The task is to find the biaxial strain in the (110) plane at which AlRu (CsCl type) has a strain normal to the plane of -0.850 %, within 0.100 %. Calculations with PBEsol, run in Quantum ESPRESSO, provide the answer. The available runs cover -1.6, -0.8, +0.8 and +1.6 % and nothing in between.

At -1.6 %, the first calculation yields 1.137 %. So far the result is too high, and a crystal that is stretched in a plane usually gets thinner across it. That points the search toward +0.8 %, where the value becomes -0.545 %. A linear estimate based on the last two runs lands at about +1.24 %, so the next run uses +1.6 %, the nearest available setting. It gives -1.078 %. None of the settings works. The target of -0.850 % lies between the values from +0.8 % and +1.6 %, adjacent settings that both fall outside the tolerance. Of these, +1.6 % is closer, with -1.078 %. Interpolating linearly, the target corresponds to about +1.26 %.